The task is to find, among 12 crystals that contain barium, a crystal whose elastic constant C44 is 18.9 GPa within 3.0 GPa. I run SevenNet-l3i5 in SevenNet 0.13.0 for one candidate after another. Here is the mean nearest-neighbour distance of each candidate, as known from previous calculations.

| candidate | mean nearest-neighbour distance (Å) |
|---|---|
| BaCu3Ru4O12 (Im-3) | 2.0046 |
| BaTiSe3 (P3m1) | 2.7607 |
| Ba2MnHgO4 (P4/mmm) | 2.2766 |
| Ba2HfGeO6 (P4/mmm) | 2.1673 |
| Ba2CdHgO4 (P4/mmm) | 2.2646 |
| Ba2SrNb3O9 (P-3m1) | 2.2343 |
| Ba2TiTaO6 (Fm-3m) | 2.2086 |
| Ba2HfTiO6 (Fm-3m) | 2.2012 |
| BaLaRu2O6 (Fm-3m) | 2.1819 |
| Ba3HfO5 (I4/mcm) | 2.3183 |
| BaTiSb2 (I4/mmm) | 3.0797 |
| Ba2NbBiO6 (P4/mmm) | 2.2833 |

I choose the candidates using a trend from earlier results: among crystals that contain barium, the elastic constant C44 is mostly lower where the mean nearest-neighbour distance is larger.

1. I start with Ba2HfTiO6. The calculation gives 97.3 GPa.
2. The result is above the target. I therefore choose BaTiSe3, with a larger mean nearest-neighbour distance of 2.7607 Å, and get 22.6 GPa.
3. Too high. The next candidate should have a larger mean nearest-neighbour distance, so I pick BaTiSb2 (3.0797 Å), which gives 16.9 GPa.

That fits 18.9 GPa within the tolerance, and the search ends after three runs.